To find the thickness of a hydrogen-capped film with (001) faces that gives Ge (diamond) a band gap of 2.08 eV (within 0.07 eV), I ran CP2K with PBE at several settings. We can only run it at 4.3, 7.2, 10.1 and 13 Å.

I began with a run at 10.1 Å. It came out at 0.90 eV. The value was too low. With one point I didn't know the direction, so I tried 7.2 Å. That gave 1.35 eV. The value moved the right way but didn't get there. So I pushed on to 4.3 Å, which gave 2.04 eV. This lies within the tolerance of the target. The search took three runs.